### Search over biaxial strain in the (001) plane for the target strain normal to the plane of Mg2ZnCdO4 (Pm)

For Mg2ZnCdO4 (Pm), we vary the biaxial strain in the (001) plane and calculate the strain normal to the plane with PBE in VASP until it meets -1.63 %, within 0.20 %. The available runs cover -1.6, -0.8, +0.8 and +1.6 % and no other settings.

The first run, at +0.8 %, gives -0.82 %. The current result is too high, and a crystal that is stretched in a plane usually gets thinner across it. The next run therefore uses +1.6 % and yields -1.61 %. That is within the tolerance, which ends the search after two runs.